## Search among crystals of space group P3m1 for a set effective electron mass

The aim is to find which of 12 crystals of space group P3m1 has an effective electron mass of 0.103 mₑ, to within 0.009 mₑ. The effective electron mass is calculated for one candidate at a time with LDA in GPAW 26.7.0. For reference, the table below lists the minimum direct gap of every candidate from previous calculations.

| candidate | minimum direct gap (eV) |
|---|---|
| YAl2GaN4 | 2.5 |
| MgZnCd2Te4 | 1.0 |
| Mg3TeS2 | 1.2 |
| Zn3BeS4 | 2.6 |
| GeSiC2 | 3.1 |
| ZnBeCdTe3 | 1.2 |
| ZnCdTe2 | 0.8 |
| SiPbC2 | 0.5 |
| AlGaInP3 | 1.1 |
| Al4As3P | 1.8 |
| Zn8SeS7 | 1.6 |
| ZnCd3S4 | 1.1 |

For crystals of space group P3m1, previous results suggest that the effective electron mass is mostly larger when the minimum direct gap is larger, and the candidates are chosen with this in mind. ZnCd3S4 is tried first and gives 0.126 mₑ. This is too high, so a crystal with a smaller minimum direct gap is tried next: MgZnCd2Te4, whose minimum direct gap is 1.0 eV. It gives 0.097 mₑ. That matches the target of 0.103 mₑ, and the search stops after two runs.